Search over biaxial strain in the (0001) plane for a target volume per atom in Re (hcp)

The target is a volume per atom of 14.404 Å³ for Re (hcp), with a tolerance of 0.020 Å³. We vary the biaxial strain in the (0001) plane and compute each setting with PBEsol in CP2K 2026.2. The setup permits runs at -0.75, 0, +0.75 and +1.5 %. No intermediate or further settings enter the calculation.

We begin with a run at 0 %. It gives 14.555 Å³.

The current value is too high. Since stretching a crystal usually gives it more volume, the search moves to -0.75 %, which gives 14.404 Å³.

This is close enough to the target of 14.404 Å³, and the protocol ends after two runs.